This search looks for the biaxial strain in the (100) plane at which the strain normal to the plane of NaCdSb (Pnma) comes to 3.3 %, within 0.3 %. Each run uses SevenNet-0 in SevenNet 0.13.0. Only the values -2.4, -1.2, +1.2 and +2.4 % can be sampled in the calculations.

The starting point is -1.2 %. It gives 1.6 %.

The value so far is too low. We know that a crystal that is stretched in a plane usually gets thinner across it. The next run therefore used -2.4 %. It gave 3.3 %. The result is within the tolerance, so the search stops. In total we made two runs.